This search looks for the biaxial strain in its plane that brings the minimum direct gap of Ga2SeS (single layer) to 2.37 eV. A deviation of up to 0.03 eV is accepted. All runs use r2SCAN in VASP 6.6.1. All calculations start from structures that PBE had already relaxed. Calculations could be carried out at 0, +1, +2 and +3 % and at no other settings.

We begin at 0 %. The result is 2.56 eV. Since the first setting lies at one end of the range, a result that is too high leaves only one side open. The search moves to +2 %. This run gives 2.15 eV. The last two runs suggest, on a straight line, a setting of about +0.9 %. The closest available choice is +1 %, which gives 2.36 eV. The result falls within the tolerance. In total, the search took three runs.